This section searches 8 crystals of three elements for a volume per atom of 11.05 Å³, within 0.80 Å³. Each candidate is calculated in turn with PBE in GPAW.

For every candidate, the mean atomic mass is already known. It is given in the table below.

```json
[
  {"candidate": "TaVIr2 (P4/mmm)", "mean atomic mass (u)": 154.1},
  {"candidate": "GaSbAs2 (P-4m2)", "mean atomic mass (u)": 85.3},
  {"candidate": "Hg2TeSe (P-4m2)", "mean atomic mass (u)": 151.9},
  {"candidate": "SrTiTe3 (P6_3/mmc)", "mean atomic mass (u)": 103.7},
  {"candidate": "InCu6Bi (Pmm2)", "mean atomic mass (u)": 88.1},
  {"candidate": "Ag2GeS3 (Cmc2_1)", "mean atomic mass (u)": 64.1},
  {"candidate": "Si3CO8 (C2/m)", "mean atomic mass (u)": 18.7},
  {"candidate": "BaZrO3 (I4/mcm)", "mean atomic mass (u)": 55.3}
]
```

Within crystals of three elements, the volume per atom is mostly larger where the mean atomic mass is higher. This rule from earlier results directs the search. A first calculation for Ag2GeS3 yields a volume per atom of 23.00 Å³. This is above the target. The next crystal is Si3CO8, whose mean atomic mass of 18.7 u is lower. It gives 8.05 Å³. Too low a value calls for a higher mean atomic mass. The next candidate is BaZrO3, at 55.3 u. The result is 15.07 Å³. The mean atomic mass of the wanted crystal is expected between 18.7 u and 55.3 u. This follows from the results so far and the rule used in the search. No untried candidate falls between these values. The search closes after three runs. The nearest result is that of Si3CO8, at 8.05 Å³.